Searching crystals that contain boron for a target formation energy

Among 12 crystals that contain boron, you look for a formation energy of 0.251 eV/atom, with a tolerance of 0.040 eV/atom. The calculations run one by one in VASP 6.6.1 with PBEsol. Previous calculations supply the volume per atom of all candidates, listed below.

```
candidate    structure  volume per atom (Å³)
Ga5BP6            P3m1                18.652
GaBO3             R-3c                 8.619
HfV2B6            R-3m                 8.444
ScBN2            P-6m2                10.308
MnCoB2          P2_1/m                 7.805
GaIn2BN4            Pm                11.634
Ga4B2Sb3As3       P3m1                22.433
Ni4B3             C2/c                 8.271
TaVB4             Pmma                 8.438
Al4GaB3As8          Cm                19.242
Al2CuB6           C2/m                 8.388
ScGa3B3            R3m                16.363
```

Past results for crystals that contain boron guide the search. In these crystals a larger volume per atom mostly means a higher formation energy.

The search begins with GaIn2BN4. The calculation yields a formation energy of −0.188 eV/atom. To raise the value, you take ScGa3B3, with a larger volume per atom (16.363 Å³), and obtain 0.273 eV/atom. ScGa3B3 yields 0.273 eV/atom and meets the target. This takes two runs in total.